The question here is at which strain along [0001] under uniaxial stress the volume per atom of TiTaMoC3 (P3m1) reaches 10.272 Å³, within 0.009 Å³. We answer it with PBEsol calculations in GPAW. Only the settings -3, -2, -1 and 0 % can be computed, and the search is restricted to these values.

Our starting point is −3 %, which gives 10.210 Å³. The result so far is too low, and stretching a crystal usually gives it more volume. On that basis the search continues with −2 %, which returns 10.256 Å³.

We need to go further in the same direction, and 0 % gives 10.346 Å³. With the target between the values at −2 % and 0 %, we choose −1 % next and obtain 10.301 Å³. Settings −2 % and −1 % bracket the target of 10.272 Å³, but neither result lies within the tolerance, and there is no available setting between them. The best we can report is −2 %, which gave 10.256 Å³. Linear interpolation between the two places the target at about −1.6 %.